Worked example: which biaxial strain in the (001) plane yields the wanted in-plane stress for AlIn6Sb3As4 (Imm2)

The in-plane stress of AlIn6Sb3As4 (Imm2) depends on the biaxial strain in the (001) plane. We look for the biaxial strain in the (001) plane at which it equals -0.34 GPa, within 0.06 GPa. All runs use SevenNet-l3i5+D3(BJ) in SevenNet. The calculations are limited to the settings -1, -0.5, +0.5 and +1 %.

We begin at +1 %. The result is 0.58 GPa.

Physics helps here: more stretching needs more tensile stress. The current value is too high. So we move to +0.5 %. Its result is 0.29 GPa.

The linear estimate is -0.59 %. Of the available settings, -0.5 % is nearest. It yields -0.30 GPa.

This is within the tolerance. The search ends here.